## Share of Ga replaced by Ge needed for ZrGa6W (C2/m) to reach a target distance to the site's neighbours

The objective was a distance to the site's neighbours of 2.8570 Å (tolerance 0.0004 Å) for ZrGa6W (C2/m), adjusted through the share of Ga replaced by Ge. Runs were done in UPET with PET-OMat-S. The calculations could be set up at 0, 5.56, 8.33 and 16.67 % and at no other settings.

At 0 %, the initial run yielded 2.8544 Å.

The search started from an end setting, where the value was found to be too low. This left settings on one side only. 5.56 % followed and yielded 2.8569 Å.

The result met the target of 2.8570 Å within the tolerance, so no further runs were made.